Goal: among 11 crystals that contain silver, find one with a minimum direct gap of 0.446 eV within 0.090 eV. Each candidate is calculated in turn with r2SCAN using VASP.

Listed below is the formation energy for each candidate, taken from earlier calculations.

```
candidate	formation energy (eV/atom)
Li3AgSe2 (R-3m)	-0.882
GaAgTe2 (I-42d)	-0.343
Ag6SbPS6 (R3)	-0.193
GaAg2BiO4 (P-3m1)	-0.963
NaBeAgF4 (P6_3)	-2.653
ScAgO2 (R-3m)	-2.530
CrAg2O4 (Cmcm)	-1.124
Rb2TaAgS4 (Fddd)	-1.238
ZnAgSbO4 (I-4)	-1.135
In3AgP2Se2 (P-4m2)	-0.447
BeAg2GeS4 (I-42m)	-0.490
```

Among crystals that contain silver, earlier results show that a higher formation energy mostly goes with a smaller minimum direct gap, and the choice follows this.

1. A first calculation, for NaBeAgF4, returns 3.031 eV.
2. With the value too high, In3AgP2Se2 is tried next for its higher formation energy of -0.447 eV/atom. Result: 0.425 eV.

In3AgP2Se2 meets the target of 0.446 eV with 0.425 eV, after two runs.